Screening crystals that contain silicon for a target effective electron mass

Which of 11 crystals that contain silicon has an effective electron mass of 0.33 mₑ, within 0.02 mₑ? The effective electron mass is calculated for one candidate at a time, with GLLB-SC in GPAW 26.7.0. These calculations start from structures relaxed with a different method, r2SCAN.

For each candidate, earlier calculations provide the minimum direct gap. These values are given in the table.

```json
[
  {"candidate": "Si9Pb (I-4)", "minimum direct gap (eV)": 1.5},
  {"candidate": "SiGeO4 (C2)", "minimum direct gap (eV)": 7.7},
  {"candidate": "CsRbSiI5Br (Imm2)", "minimum direct gap (eV)": 1.2},
  {"candidate": "Si5Ge (P-3m1)", "minimum direct gap (eV)": 1.5},
  {"candidate": "HfSiO4 (P-42_1m)", "minimum direct gap (eV)": 6.1},
  {"candidate": "ZnSiN2 (Pna2_1)", "minimum direct gap (eV)": 5.4},
  {"candidate": "Si3SnO8 (Cmmm)", "minimum direct gap (eV)": 6.2},
  {"candidate": "SiGe3O8 (C2)", "minimum direct gap (eV)": 6.9},
  {"candidate": "HfSi2GeO8 (P3m1)", "minimum direct gap (eV)": 7.4},
  {"candidate": "ZrSi2GeO8 (C2/m)", "minimum direct gap (eV)": 5.9},
  {"candidate": "SiGeO4 (Imm2)", "minimum direct gap (eV)": 7.5}
]
```

Earlier results for crystals that contain silicon show a trend. Those with a larger minimum direct gap mostly have a larger effective electron mass. We use this to guide the choice.

First, ZrSi2GeO8 is calculated. The result is 0.47 mₑ. The result is above the target. The next choice is ZnSiN2, with a smaller minimum direct gap of 5.4 eV. It gives 0.34 mₑ. The result is close enough to the target of 0.33 mₑ. This crystal is the answer, found after two runs.